Finding the strain along [001] under uniaxial stress that gives YZn (CsCl type) a set volume per atom

The strain along [001] under uniaxial stress is sought at which the volume per atom of YZn (CsCl type) comes to 21.92 Å³ (tolerance 0.02 Å³). Method: PBEsol in the unnamed code. The available settings are -3, -1.5, 0, +1.5 and +3 %, and no others.

The run at −1.5 % comes out at 21.75 Å³. Value too low. Since stretching a crystal usually gives it more volume, next: 0 %, giving 21.83 Å³. A linear estimate puts the target at about +1.7 %, so +1.5 % is next and gives 21.91 Å³. The result is close enough to 21.92 Å³, so the search is complete after three runs.